Selecting one of the crystals of space group Cmcm by its mean nearest-neighbour distance

The search looks among 14 crystals of space group Cmcm for one with a mean nearest-neighbour distance of 2.0989 Å, within 0.0500 Å. Each candidate is calculated in turn with MACE-MPA-0 in MACE 0.3.16.

The mean atomic mass of each candidate is already known. It is listed below.

| candidate | mean atomic mass (u) |
|---|---|
| NaBF4 | 18.30 |
| YTlGe | 121.97 |
| NbB | 51.86 |
| Ca3Sn2O7 | 39.14 |
| Na2SeO4 | 26.99 |
| TaB | 95.88 |
| Ti2NbN3 | 38.44 |
| VB | 30.88 |
| CaCoSO | 36.77 |
| SrSn4 | 112.49 |
| BaSr2O3 | 60.09 |
| LiCuSi2 | 31.66 |
| LaCrGe2 | 84.04 |
| Li4PbO4 | 33.22 |

In crystals of space group Cmcm, the mean atomic mass and the mean nearest-neighbour distance mostly rise together, as earlier results show. Those with a higher mean atomic mass thus tend to have a larger mean nearest-neighbour distance. This guided the search.

The first calculation, for SrSn4, gives 3.2048 Å.

This lies above the target. A lower mean atomic mass is needed. Na2SeO4 has 26.99 u and gives 1.8691 Å.

The last two results define a straight line. It reaches the target near a mean atomic mass of 41.70 u. Ca3Sn2O7, with 39.14 u, is closest. It yields 2.1290 Å.

The crystal meets the condition. The search took three runs.